# Finding the biaxial strain in the (001) plane that gives Al2GaSb2As (Imm2) a desired volume per atom

Here the question is at which biaxial strain in the (001) plane the volume per atom of Al2GaSb2As (Imm2) comes to 28.040 Å³ (within 0.020 Å³). Calculations with PW91 in VASP 6.6.1 provide the answer. Runs are available at 0, +0.5, +1 and +1.5 % and at no other settings.

Our first calculation was done at 0 %. It yields 27.897 Å³. The value so far is too low. Since stretching a crystal usually gives it more volume, the next run moved to +1 %, which gave 28.196 Å³. The linear estimate based on the last two runs is about +0.48 %. Running at +0.5 %, the nearest setting on offer, gives 28.049 Å³. The result falls within the tolerance, so this setting is the one we keep.